At which biaxial strain in the (0001) plane does the density of Si4Ge7Sn3 (R3m) reach 4.560 g/cm³, within 0.005 g/cm³? We answer this with a series of PBE calculations in VASP. Because the runs could be performed only at 0, +0.5, +1 and +1.5 %, the search for the wanted value is restricted to these settings.

At 0 %, the initial run gives 4.595 g/cm³.

The value so far was too high. Because stretching a crystal usually lowers its density, the next run used +0.5 %, which gave 4.558 g/cm³. The result falls within the tolerance, which ends the search after two runs.